The strain along [0001] under uniaxial stress is sought at which MgGeN2 (R-3m) has a band gap of 3.04 eV, to within 0.01 eV. The band gap is calculated with r2SCAN using VASP. The crystal structures had been relaxed beforehand with PBEsol. Runs can be performed at -0.8, 0, +0.8 and +1.6 %, and at no other setting.

The search starts at 0 %, with a result of 2.99 eV.
The value is too low. One run does not indicate the direction, so a second run follows at +1.6 %, giving 2.87 eV.
A straight line through the last two runs reaches the target at about -0.67 %. The nearest available setting is -0.8 %, which gives 3.04 eV.
This lies within the tolerance of the target value, and the search ends here.